At which pressure does the lattice parameter a of BeCdNCl (P3m1) come to 3.3265 Å, within 0.0100 Å? Calculations with PET-OMAD-S, performed in UPET, are used to answer this. Calculations are available only at the following settings: 0, 5, 10 and 20 GPa.

A first calculation at 10 GPa yields 3.4351 Å.

With the result too high, the next setting is chosen on the side indicated by physics: pressure usually shortens the lattice parameters. The run at 20 GPa returns 3.3250 Å.

This is within the tolerance of the target, and the search ends.